The question is which of 12 crystals of space group Cm that contain phosphorus has a formation energy of -0.33 eV/atom, within 0.01 eV/atom. I calculated the formation energy one candidate at a time with PBE in SIESTA 5.4.2. The table below lists the volume per atom of every candidate, as known from earlier calculations.

```
candidate	volume per atom (Å³)
Al3Ga2InP2N4	15.004
Ga4SbP3	23.306
Al3Ga2InP5N	20.031
Bi3SbPClO4	19.483
Fe3NiP4	11.448
Al4SbP3	23.135
Al2In3Sb2P3	27.948
AlGaInP3	22.807
Al4GaIn2As6P	24.966
Al4In4SbAs3P4	26.135
In6Sb3As2P	27.326
In4SbP3	29.064
```

Among crystals of space group Cm that contain phosphorus, a larger volume per atom has mostly gone with a higher formation energy in earlier results. I relied on that when picking candidates.

For In4SbP3, my first candidate, the formation energy is -0.17 eV/atom. This is too high, so a crystal with a smaller volume per atom is next: Al4GaIn2As6P, with 24.966 Å³. It gives -0.42 eV/atom. A linear estimate from the last two results gives a volume per atom of roughly 26.441 Å³, so I went with Al4In4SbAs3P4 (26.135 Å³), the closest left, and got -0.33 eV/atom. This crystal is the one I was searching for.